In this example, the question is which of 14 crystals of space group R-3 has a minimum direct gap of 7.4 eV, within 0.2 eV. We calculate the minimum direct gap for one candidate at a time, using HSE06 in VASP. These calculations start from structures that had already been relaxed with r2SCAN. The following table shows the mean atomic mass of each candidate, known in advance.

```
candidate  mean atomic mass (u)
La2NiHgO6                 63.31
LiAlC2O6                  15.39
YSc2AlO6                  30.18
KAlC2O6                   18.61
CaMgC2O6                  18.44
TaNbAg2O6                 58.56
MgSnSe3                   75.99
SrHfO3                    62.82
CsAlC2O6                  27.99
RbAlC2O6                  23.25
LiSbO3                    35.34
ZrZnO3                    40.92
MgTiSe3                   61.82
HfZnO3                    58.37
```

For crystals of space group R-3, earlier results show a common pattern: when the mean atomic mass is higher, the minimum direct gap is mostly smaller. Let's use that to pick candidates.

1. Starting with CsAlC2O6, the calculation yields 6.7 eV.
2. Because the result is too low, we choose RbAlC2O6, whose mean atomic mass of 23.25 u is lower. Its result is 6.9 eV.
3. This is too low, so a crystal with a lower mean atomic mass is taken next: KAlC2O6, with 18.61 u. It gives 7.1 eV.
4. That falls short, so the next candidate is LiAlC2O6, with a lower mean atomic mass of 15.39 u. Its result is 7.3 eV.

Here we have found the crystal we wanted, after four runs.